Search over strain along [110] under uniaxial stress for a target volume per atom of CdO (rock salt)

At which strain along [110] under uniaxial stress does the volume per atom of CdO (rock salt) come to 13.479 Å³? The tolerance is 0.007 Å³. Runs are done with PBE in GPAW. The choice is limited to -0.8, 0, +0.8 and +1.6 %. Runs at other settings are not possible.

At 0 %, the first calculation gives 13.494 Å³.

The value so far is too high. It is known that stretching a crystal usually gives it more volume. So the next setting is -0.8 %. It gives 13.461 Å³.

The target 13.479 Å³ lies between the results for -0.8 % and 0 %. These two are neighbours among the available settings. Both results are outside the tolerance. The closest is 0 %, at 13.494 Å³. Linear interpolation puts the target at about -0.36 %.